The question here is what strain along [001] under uniaxial stress brings the volume per atom of MnFe2CoNi8 (P4/mmm) to 11.05 Å³, to within 0.01 Å³. Calculations with PET-OMat-S in UPET answer it. For this check, the available settings are -4.5, -3, -1.5 and 0 %, so the answer has to come from one of those.

Run 1 at 0 % comes out at 11.10 Å³. Stretching a crystal usually gives it more volume. Given that the value is too high, -1.5 % is the sensible next setting, and it gives 11.05 Å³. Good enough. The search ends here, after two runs in total.